The question for HfTi2N3 (P-3m1) is at which biaxial strain in the (11-20) plane its volume per atom reaches 10.243 Å³, within 0.020 Å³. We answer it with PBEsol calculations in VASP. The choice is restricted to the settings we can actually run, which are -1.6, -0.8, 0, +0.8 and +1.6 %.

At 0 %, the first result is 10.023 Å³. So far the result is too low. We know that stretching a crystal usually gives it more volume, so that points to +1.6 % as the next setting. It gives 10.245 Å³. That result is within the tolerance, which wraps up the search after two runs. An interpolation between the runs gives about +1.586 % as the setting for exactly 10.243 Å³.